## Target maximum zone-centre phonon frequency without LO shift in crystals that contain nitrogen

The question is which of 13 crystals that contain nitrogen reaches a maximum zone-centre phonon frequency without LO shift of 1014.0 cm⁻¹, with a tolerance of 10.0 cm⁻¹. Candidates are calculated individually with SevenNet-l3i5 in SevenNet. The following values of the mean nearest-neighbour distance come from earlier calculations on the candidates.

```
candidate,mean nearest-neighbour distance (Å)
ZrGeN2 (R-3m),2.315
TiMoN2 (P-3m1),2.154
ZrHf3TiN5 (Imm2),2.225
Y2ScGaN4 (I4/mmm),2.322
YGa2BN4 (Pm),1.807
Lu2ZrS2N2 (P-6m2),2.422
HfTi4N5 (C2/m),2.111
Ta5CrN6 (P-31m),2.217
Sn3N4 (P6_3/m),2.057
YSc2N3 (I4/mmm),2.238
TiNbN2 (P-6m2),2.176
ScAl2Ga2N5 (R3m),1.950
InN (zinc blende),2.191
```

The candidates are crystals that contain nitrogen. For such crystals that contain nitrogen, earlier results link a larger mean nearest-neighbour distance with a lower maximum zone-centre phonon frequency without LO shift in most cases. The choice relies on this link.

1. The search starts with InN, which gives 430.1 cm⁻¹.
2. The result is too low, so the next candidate has a smaller mean nearest-neighbour distance: YGa2BN4, at 1.807 Å. It gives 1020.4 cm⁻¹.

This is within the tolerance. The search ends after two runs with this crystal.